## Matching a given maximum zone-centre phonon frequency without LO shift among crystals of four elements

The aim is to find which of 10 crystals of four elements has a maximum zone-centre phonon frequency without LO shift of 418 cm⁻¹, within 10 cm⁻¹. The maximum zone-centre phonon frequency without LO shift is calculated for one candidate at a time with PET-OMat-S in UPET 0.3.1. The bulk modulus of each candidate, known from earlier calculations, is listed in the following table.

| candidate | structure | bulk modulus (GPa) |
|---|---|---|
| HfTi2CN2 | Imm2 | 251 |
| W3MoSi7Ge | Imm2 | 205 |
| Ga3In2As4P | R3m | 55 |
| GdYPt2Sn2 | R3m | 87 |
| Nb4Zn3Ga6Si3 | Pmm2 | 124 |
| NaCrSeS | R3m | 53 |
| Ni2Ir2SiGe | P4mm | 215 |
| MgBeCd2S4 | P3m1 | 57 |
| Co2NiPtSi8 | R3m | 146 |
| SrCoGe2O6 | C2/c | 93 |

In selecting candidates, use was made of the observation that crystals of four elements with a higher bulk modulus mostly have a higher maximum zone-centre phonon frequency without LO shift, according to earlier results.

1. Starting with Ni2Ir2SiGe, the calculated value is 435 cm⁻¹.
2. To lower the result, a candidate with a lower bulk modulus is selected: W3MoSi7Ge (205 GPa), giving 416 cm⁻¹.

As the result lies within the tolerance, the search ended with this crystal.